The task is to find, among 10 crystals of space group Pm that contain phosphorus, a crystal whose formation energy is -0.26 eV/atom within 0.02 eV/atom. Each candidate is computed in turn with SevenNet-l3i5 in SevenNet.

Earlier calculations give the following values of volume per atom for the candidates.

| candidate | volume per atom (Å³) |
|---|---|
| AlGa3PN3 | 13.32 |
| FeRuSiP | 12.51 |
| Ga4In2Sb5P | 30.11 |
| Al8As3P5 | 21.72 |
| Ga8As3P5 | 21.83 |
| Mn3FeP4 | 11.81 |
| Al2GaIn5Sb5P3 | 30.12 |
| AlGa3As3P | 22.88 |
| Rb2Cd8As5P | 28.16 |
| In8As3P5 | 27.64 |

Here we rely on earlier results for crystals of space group Pm that contain phosphorus, in which a larger volume per atom mostly goes together with a higher formation energy. The first candidate is AlGa3PN3, whose formation energy comes out as -0.43 eV/atom. As the value falls short of the target, the next candidate should have a larger volume per atom. This is Al8As3P5, at 21.72 Å³, which gives -0.58 eV/atom. Contrary to expectation, Al8As3P5 takes us further from the target, a sign that volume per atom is not all that counts. We continue searching. To bring the value up, the next candidate has a larger volume per atom: Ga4In2Sb5P (30.11 Å³). It returns -0.16 eV/atom. By a straight line through the two latest results, the target lies near a volume per atom of 28.11 Å³. Trying Rb2Cd8As5P (28.16 Å³) gives -0.25 eV/atom. This is the crystal we were looking for, so the search ends.